For PbBi2Se4 (single layer), the strain along the line at right angles to a shortest lattice vector under uniaxial stress is varied until the band gap equals 1.08 eV within 0.01 eV. Each run uses SCAN in VASP. Only the settings 0, +1, +2 and +3 % are accessible to the calculations.

Starting point: 0 %, with a result of 1.12 eV. The first run used the outermost setting and gave a value that is too high. Only settings on one side remain, so the next run uses +2 %. It gives 1.00 eV. A straight line through the two latest results gives about +0.7 %. The nearest setting that can be used is +1 %. It gives 1.08 eV. This is within the tolerance of the target, and the search stops after three runs.